Here's the question. At what biaxial strain in the (0001) plane does the mean nearest-neighbour distance of ZrHf2Se3S3 (P3m1) reach 2.6067 Å, within 0.0010 Å? We answer it with rev-vdW-DF2 calculations in VASP 6.6.1. We can't pick any setting we like. We can run at -1.5, -0.75, 0, +0.75 and +1.5 %, and only there.

At +1.5 %, the result is 2.6202 Å. That's our starting point.

The last value was too high. We know stretching a crystal usually moves its atoms apart. That tells us the side to search. 0 % is next, and it gives 2.6086 Å.

We're closer, but not there yet. Keep going, to -1.5 %. That gives 2.5989 Å.

We know it's between -1.5 % and 0 %. Try -0.75 %. That gives 2.6037 Å.

We cannot meet the target of 2.6067 Å with any setting. The two neighbours -0.75 % and 0 % bracket it. Each one misses. The closer one is 0 %, at 2.6086 Å. Straight-line interpolation gives about -0.29 %.